To locate the pressure at which YCd4SbO4 (P4/mmm) attains a lattice parameter c of 7.9590 Å within 0.0200 Å, we performed PBE calculations in the unnamed code at several settings. Within the present set of calculations, the setting can take only the values 0, 2.5, 5 and 7.5 GPa, and values in between are not accessible.

A first calculation at 2.5 GPa gives a value of 8.0823 Å. As the current result is too high and pressure usually shortens the lattice parameters, the search continues on the side this indicates, with 7.5 GPa. That run gives 7.8800 Å. The linear estimate from the last two runs places the target at roughly 5.5 GPa, so the next run is made at 5 GPa, the nearest setting available. It gives 7.9677 Å. The result therefore agrees with the target of 7.9590 Å within the tolerance, and no further runs are needed.